The aim of this part is to find the strain along [0001] under uniaxial stress at which the uniaxial stress of TiSn3Se4S4 (P3m1) reaches 0.555 GPa, to within 0.070 GPa, using PBE+D3(BJ) calculations in GPAW 26.7.0. Only the settings -2, -1, +1 and +2 % were available for the runs.

A first run was made at −2 % and gave −0.735 GPa.

It is known that more stretching needs more tensile stress. As the current value was too low, this pointed towards +1 %, and that run returned 0.311 GPa.

A linear estimate from the last two runs puts the target near +1.7 %, so I chose the nearest available setting, +2 %, where the result is 0.585 GPa.

Finally, +2 % gives 0.585 GPa, meeting the target of 0.555 GPa after three runs.